Picking a candidate from crystals that contain oxygen with a given bulk modulus

To find which of 11 crystals that contain oxygen has a bulk modulus of 104.2 GPa within 5.0 GPa, I calculated the bulk modulus for one candidate at a time with SevenNet-0 in SevenNet 0.13.0.

Here are the formation energies of the candidates, taken from calculations done before:

```
candidate               formation energy (eV/atom)
YBiO3 (P3m1)                                −2.346
Cd2SeSO8 (Pm)                               −1.136
MgZnGe2O6 (R3)                              −1.880
Mg2Sc3GaO8 (R-3m)                           −3.010
HfSi4Ge2SnO16 (C2)                          −2.409
Sr4TaNbAl2O12 (I4/mmm)                      −2.997
Bi4PBrO4 (C2/m)                             −0.926
BaSrNb2O6 (Fm-3m)                           −2.796
Sr2ZrRuO6 (C2/m)                            −2.534
HfGeO4 (P-42_1m)                            −2.548
LiSn2BiO6 (R3)                              −1.591
```

Looking at earlier results for crystals that contain oxygen, the ones with a higher formation energy mostly show a lower bulk modulus, so the formation energy serves as a guide in the choice. The calculation for Sr2ZrRuO6, the first candidate, gives 154.0 GPa. We are above the target, so I chose MgZnGe2O6, which has a higher formation energy (−1.880 eV/atom). The calculation gives 163.9 GPa. So MgZnGe2O6 didn't follow the trend. Its result is further off, and the formation energy is evidently not all that counts. To bring the value down, the next candidate needs a higher formation energy. That is Bi4PBrO4, with −0.926 eV/atom, which gives 66.7 GPa. The linear estimate through the last two runs is a formation energy near −1.294 eV/atom. The best match left is Cd2SeSO8, with −1.136 eV/atom, giving 52.8 GPa. The result for Cd2SeSO8 moved away from the target. The formation energy is a guide here, not the whole story. To bring the value up, the next candidate needs a lower formation energy. That is LiSn2BiO6, with −1.591 eV/atom, which gives 104.5 GPa. So this crystal is the one, found after five runs.